**Search over strain along [001] under uniaxial stress for a target transverse strain of MgScNO (P4/mmm)**

The aim was to find the strain along [001] under uniaxial stress that brings the transverse strain of MgScNO (P4/mmm) to 0.242 %, within 0.050 %. I calculated it with WC in SIESTA. My runs can be set up at -2.4, -1.2, +1.2 and +2.4 % and nowhere else.

At −2.4 %, the first run gives 0.554 %. So far the value is too high. Since a crystal that is stretched in one direction usually shrinks across it, I moved to +1.2 %, which gives −0.252 %.

Taking the last two runs and joining them by a straight line gives about −1.0 % for the target. Running −1.2 %, the closest available, gives 0.261 %. I accepted this value, since it lies within the tolerance, and made no further runs.

The table below records every run, in the order in which I performed them.

```
strain (%)  transverse strain (%)
−2.4                        0.554
1.2                        −0.252
−1.2                        0.261
```